For TiCo (CsCl type), we look for the biaxial strain in the (001) plane at which the density equals 6.807 g/cm³ within a tolerance of 0.010 g/cm³. The answer is found by running MACE-MPA-0 calculations in MACE at several settings. Runs can be carried out at -3, -1.5, 0, +1.5 and +3 % and at no other settings.

A first calculation at 0 % returns 6.682 g/cm³. The result up to here was too low. Given that stretching a crystal usually lowers its density, the appropriate next setting was -3 %, and it gave 6.802 g/cm³. The result falls within the tolerance around the target 6.807 g/cm³, which ended the search after two runs.